The search covers 11 films that contain aluminium, with the goal of an ionisation energy of 4.97 eV to within 0.04 eV. Candidates are calculated one by one with PBE as implemented in GPAW. For each candidate, the mean nearest-neighbour distance has already been calculated. These values are given in the table that follows.

| candidate | crystal structure | film | mean nearest-neighbour distance (Å) |
|---|---|---|---|
| Al2GaAs3(100) | Imm2 | 10.2 Å | 2.4691 |
| SrAl2Si2(11-20) | P-3m1 | 8.4 Å | 2.6186 |
| AlGa2Sb2As(11-20) | P3m1 | 6.5 Å | 2.5815 |
| AlGa3InAs5(010) | Cm | 6.2 Å | 2.5002 |
| AlCuS2(110) | I-42d | 3.8 Å | 2.2264 |
| AlGa2Sb3(100) | I-4m2 | 8.8 Å | 2.6776 |
| InAlN2(11-20) | P3m1 | 5.0 Å | 1.9178 |
| Al2CS(11-20) | R3m | 6.9 Å | 2.0068 |
| AlGa2SbAs2(100) | I-4m2 | 4.2 Å | 2.4726 |
| AlIn2P3(11-20) | P3m1 | 4.1 Å | 2.4133 |
| Al2SbAs(11-20) | R3m | 12.7 Å | 2.5259 |

Among films that contain aluminium, a larger mean nearest-neighbour distance has mostly gone with a lower ionisation energy in earlier results, and the search makes use of this.

Starting with AlIn2P3(11-20), the search obtains an ionisation energy of 5.64 eV. The value exceeds the target. The next choice is AlGa2Sb3(100), which has a larger mean nearest-neighbour distance of 2.6776 Å, and the calculation gives 4.67 eV. A linear estimate from the last two results suggests a mean nearest-neighbour distance of roughly 2.5959 Å. The closest remaining candidate is AlGa2Sb2As(11-20) (2.5815 Å), which yields 4.86 eV. From the last two results, a linear estimate puts the target at a mean nearest-neighbour distance of about 2.5259 Å. The best match among the remaining candidates is Al2SbAs(11-20), with 2.5259 Å. It gives 4.96 eV. This is close enough to the target of 4.97 eV, and the search among the crystals ends here.